Finding the share of Cd replaced by Zn that gives Cd4Te2SeS (Pmm2) a chosen band gap

The aim is to find the share of Cd replaced by Zn at which Cd4Te2SeS (Pmm2) has a band gap of 0.867 eV, within 0.020 eV. Each run is a PBE calculation in VASP. The available settings are 0, 25, 50, 75 and 100 %, and no others can be run.

At 75 %, the first value is 0.684 eV. The result is too low, but a single run does not show the direction. The next run, at 50 %, gives 0.458 eV. A straight line through the last two points crosses the target at about 95 %. Of the available settings, 100 % is nearest. It gives 0.866 eV. This result is close enough to the target, so no further run is needed.

Below is a summary of all the runs, kept in the order in which they were done.

| share replaced (%) | band gap (eV) |
|---|---|
| 75 | 0.684 |
| 50 | 0.458 |
| 100 | 0.866 |